## A search among chlorine-doped crystals for a target substitution energy

Calculations with PET-OMAD-S+D3(BJ) in UPET are used to find, among 11 chlorine-doped crystals, a crystal with a substitution energy of 0.801 eV, within 0.060 eV. The candidates are treated one at a time.

The distance to the site's neighbours of each candidate is known from earlier calculations and is listed in the following table.

```json
[
  {"candidate": "HfSe2", "crystal structure": "CdI2 type", "defect": "Cl-doped, −0.75% biaxial strain in the (0001) plane, cell of 27 atoms", "mean distance to neighbours (Å)": 2.655},
  {"candidate": "WS2", "crystal structure": "P6_3/mmc", "defect": "Cl-doped, cell of 24 atoms", "mean distance to neighbours (Å)": 2.450},
  {"candidate": "Sb2Te2S", "crystal structure": "P3m1", "defect": "Cl-doped, cell of 45 atoms", "mean distance to neighbours (Å)": 2.925},
  {"candidate": "Mg2SeS", "crystal structure": "R3m", "defect": "Cl-doped, cell of 32 atoms", "mean distance to neighbours (Å)": 2.597},
  {"candidate": "Hg4Te3S", "crystal structure": "P-43m", "defect": "Cl-doped, cell of 32 atoms", "mean distance to neighbours (Å)": 2.878},
  {"candidate": "MgZnCdTe3", "crystal structure": "P6_3mc", "defect": "Cl-doped, cell of 36 atoms", "mean distance to neighbours (Å)": 2.753},
  {"candidate": "Cd2SeS", "crystal structure": "R-3m", "defect": "Cl-doped, cell of 28 atoms", "mean distance to neighbours (Å)": 2.841},
  {"candidate": "Sb2Te2Se", "crystal structure": "C2/m", "defect": "Cl-doped, cell of 30 atoms", "mean distance to neighbours (Å)": 3.108},
  {"candidate": "ZnCdSeS", "crystal structure": "R3m", "defect": "Cl-doped, cell of 28 atoms", "mean distance to neighbours (Å)": 2.619},
  {"candidate": "Mo2SeS3", "crystal structure": "P3m1", "defect": "Cl-doped, cell of 24 atoms", "mean distance to neighbours (Å)": 2.453},
  {"candidate": "MoSeS", "crystal structure": "P-6m2", "defect": "Cl-doped, cell of 24 atoms", "mean distance to neighbours (Å)": 2.461}
]
```

The choice of candidates draws on earlier results for chlorine-doped crystals, which indicate that a larger distance to the site's neighbours mostly goes together with a lower substitution energy.

The calculation for Cl-doped MgZnCdTe3, taken first, gives -0.750 eV.

To raise the result, a candidate with a smaller distance to the site's neighbours is selected, namely Cl-doped WS2 (2.450 Å). It yields 1.003 eV.

The straight line defined by the last two results reaches the target at a distance to the site's neighbours of approximately 2.485 Å. The next calculation is therefore made for Cl-doped MoSeS, whose distance to the site's neighbours of 2.461 Å is closest, and gives 0.806 eV.

As this value is within the tolerance of the target, the search is concluded, and this crystal is the one sought.